# Identifying a crystal with a specified bulk modulus among crystals of two elements

The question is which of 15 crystals of two elements has a bulk modulus within 10 GPa of 306 GPa. PBEsol calculations in the unnamed plane-wave code are done for one candidate at a time. The table below lists the shortest interatomic distance of each candidate, taken from earlier calculations.

| candidate | shortest distance (Å) |
|---|---|
| MoRu3 (P6_3/mmc) | 2.66 |
| K2Se (antifluorite) | 3.29 |
| ScAg (CsCl type) | 2.93 |
| TiRu (CsCl type) | 2.64 |
| CrGe (P2_13) | 2.38 |
| TiSi2 (Fddd) | 2.52 |
| Na2S (antifluorite) | 2.81 |
| TaRu (P4/mmm) | 2.73 |
| ScAs (rock salt) | 2.71 |
| Ti3Al (P6_3/mmc) | 2.79 |
| AlRh (CsCl type) | 2.57 |
| NbN (rock salt) | 2.19 |
| YAs (rock salt) | 2.87 |
| K2S (antifluorite) | 3.18 |
| Cu3Si (P6_3/mmc) | 2.51 |

The choice was guided by earlier results for crystals of two elements, in which a larger shortest interatomic distance mostly comes with a lower bulk modulus.

1. Starting with Ti3Al, the calculated bulk modulus is 122 GPa.
2. Too low a value calls for a smaller shortest interatomic distance. The next candidate, NbN with 2.19 Å, gives 333 GPa.
3. A straight line through the last two results puts the target at a shortest interatomic distance of about 2.27 Å. Of the crystals left, CrGe comes nearest, at 2.38 Å, and gives 174 GPa.

Based on the results and the rule used to guide the search, the crystal sought should have a shortest interatomic distance between 2.19 Å and 2.38 Å. None of the remaining candidates falls within these limits, so the search was stopped. The nearest value came from NbN (333 GPa).